## Crystals of space group Pmc2_1: selection by minimum direct gap

Goal: a minimum direct gap of 6.35 eV, within 0.20 eV, among 12 crystals of space group Pmc2_1. Method HSE06@PBE, program GPAW 26.7.0, one crystal per run. Crystal structures were relaxed with PBE before these calculations. Mean atomic mass of each candidate, already known:

<table>
<tr><th>candidate</th><th>mean atomic mass (u)</th></tr>
<tr><td>MgZnGe2O6</td><td>33.09</td></tr>
<tr><td>InAlN2</td><td>42.45</td></tr>
<tr><td>MgZnO2</td><td>30.42</td></tr>
<tr><td>Zn2SeS</td><td>60.45</td></tr>
<tr><td>MgZnSi2O6</td><td>24.18</td></tr>
<tr><td>PbSnS2</td><td>97.51</td></tr>
<tr><td>YNbO4</td><td>40.97</td></tr>
<tr><td>MgHf2ZnO6</td><td>54.27</td></tr>
<tr><td>GaAlSb2</td><td>85.06</td></tr>
<tr><td>SrF2</td><td>41.87</td></tr>
<tr><td>LiTeH</td><td>45.18</td></tr>
<tr><td>LiHO</td><td>7.98</td></tr>
</table>

Among crystals of space group Pmc2_1, those with a higher mean atomic mass have mostly had a smaller minimum direct gap in earlier results, so the search uses mean atomic mass as a guide.

1. The first candidate, Zn2SeS, gives 2.58 eV.
2. To bring the result up, MgZnSi2O6 is calculated next, with a lower mean atomic mass of 24.18 u. It gives 6.38 eV.

That meets the target of 6.35 eV, so this crystal is the one looked for. Stopped after two runs.